I want to find the thickness of a film with (110) faces at which RuGe (CsCl type) has a work function of 4.817 eV, within 0.001 eV. For this I use r2SCAN in GPAW. I should add that the structures themselves were relaxed earlier with PBE, not with the method used for these values. For this question I work with the settings 4.3, 8.6, 12.9 and 17.2 Å only, because those are the ones at which a run can be done.

My first calculation is at 4.3 Å. It gives 4.640 eV. My first run used a setting at one end of the range, and the value came out too low. That leaves settings on one side only, so I try 8.6 Å next, which gives 4.770 eV. That moved in the right direction, though not far enough. The next run is at 12.9 Å, further on, and gives 4.814 eV. I have not gone far enough yet, although the direction is right. At 17.2 Å I get 4.817 eV. That meets the target 4.817 eV within the tolerance, and I stop.